At which thickness of a film with (11-20) faces does the ionisation energy of B2PN (P3m1) come to 5.25 eV, within 0.03 eV? Calculations with PBE, run in VASP 6.6.1, are used to answer this. Prior to these calculations, all structures had been relaxed with PBEsol. Runs can be performed at the following settings only: 4.3, 5.8, 7.2 and 8.6 Å.

First, 4.3 Å is tried, giving 5.36 eV. The result from the first run, made at one end of the settings, is too high. The search is thus confined to one side, and 5.8 Å follows. The value obtained is 5.27 eV. This result lies within the tolerance, so no further runs are needed. Total: two runs.